## Search for the pressure that gives MoB (I4_1/amd) the wanted density

Using the unnamed code with r2SCAN+SOC, a series of runs for MoB (I4_1/amd) was made to locate the pressure that gives a density of 8.716 g/cm³ to within 0.008 g/cm³. At 0, 2, 4 and 6 GPa, and at no other setting, runs could be performed.

Starting at 0 GPa, the calculation yields 8.613 g/cm³.

The value obtained so far is too low. Since pressure raises the density, the next run uses 4 GPa, which gives 8.717 g/cm³.

This lies within the tolerance, so the search ends here.

By interpolation, the setting that gives exactly 8.716 g/cm³ is close to 3.96 GPa.